To find which of 11 crystals that contain zirconium has an effective electron mass of 0.51 mₑ within 0.04 mₑ, we run optB88-vdW calculations in SIESTA, one candidate at a time. The geometries were taken from an earlier relaxation carried out with PBEsol.

The band gap of every candidate is already known from earlier calculations. The table below collects these values.

| candidate | structure | band gap (eV) |
|---|---|---|
| BaSrZr2O6 | Amm2 | 3.3 |
| Zr2HfTiO8 | I-42m | 3.4 |
| Sr2ZrSnO6 | I4/m | 4.0 |
| BaSr2Zr3O9 | P4/mmm | 3.2 |
| ZrSn2PbO6 | Fm-3m | 1.9 |
| ZrSn2Pb3O9 | P4mm | 1.7 |
| BaSrZrTiO6 | Pmmm | 2.3 |
| Ca2ZrPbO6 | Fm-3m | 2.9 |
| ZrHf3O8 | P1 | 3.8 |
| Zr2HfSiO8 | I-42m | 4.0 |
| ZrHf2Si3N8 | P1 | 2.7 |

Among crystals that contain zirconium, earlier results indicate that the band gap and the effective electron mass tend to rise together. This is used to guide the choice. First up is ZrHf3O8, which gives 1.39 mₑ. Too high, so a smaller band gap is called for. The next choice is Ca2ZrPbO6, at 2.9 eV, and it yields 0.38 mₑ. A straight line through the last two results puts the target at a band gap of about 3.0 eV. Of the remaining candidates, BaSr2Zr3O9 (3.2 eV) comes closest, and it gives 0.49 mₑ. This is the crystal we were looking for, so the search stops here.